Looking among crystals with the Heusler structure for one with a given Young's modulus

Among 15 crystals with the Heusler structure, which one reaches a Young's modulus of 136.2 GPa, within 7.0 GPa? Candidates are calculated one by one with PET-MAD-S 1.6 in UPET. The table below lists the mean nearest-neighbour distance of each candidate, as known from earlier calculations.

```
candidate,mean nearest-neighbour distance (Å)
RuWMo2,2.7076
NbAgRu2,2.6954
AgRu2W,2.6722
TiNbRu2,2.7121
NbWMo2,2.7653
PtWGe2,2.6934
TaWMo2,2.7658
LiIn2Pt,2.8323
AlRu2Mo,2.6402
Cu2AgSn,2.7300
LaAlHg2,3.1489
NbAlRu2,2.6665
Mg2AgAu,2.8377
PaInRu2,2.8625
TaNb2W,2.8333
```

To pick the next candidate, it helps that earlier results for crystals with the Heusler structure show the Young's modulus mostly falling as the mean nearest-neighbour distance rises: a larger mean nearest-neighbour distance tends to mean a lower Young's modulus.

Starting with NbAlRu2, the result is 288.8 GPa.

That is too high, so a crystal with a larger mean nearest-neighbour distance comes next: PaInRu2, whose mean nearest-neighbour distance is 2.8625 Å. It gives 134.2 GPa.

Close enough: this is the crystal that was wanted.